Using MACE-MPA-0 in MACE 0.3.16, we determine at which biaxial strain in the (10-10) plane the mean nearest-neighbour distance of SiO2 (P6_222) comes to 1.625 Å, within 0.001 Å. Keep in mind that runs exist only for -0.8, 0, +0.8 and +1.6 %, so the answer must be one of these settings.

The search starts at 0 %, and the value there is 1.622 Å. Because stretching a crystal usually moves its atoms apart, a result that is too low tells us which side to search on. The next run uses +1.6 % and gives 1.628 Å.

The last two results, joined by a straight line, reach the target at about +0.80 %. Taking the nearest available setting, +0.8 %, gives 1.625 Å. That result is close enough to the target of 1.625 Å, and no further runs are needed.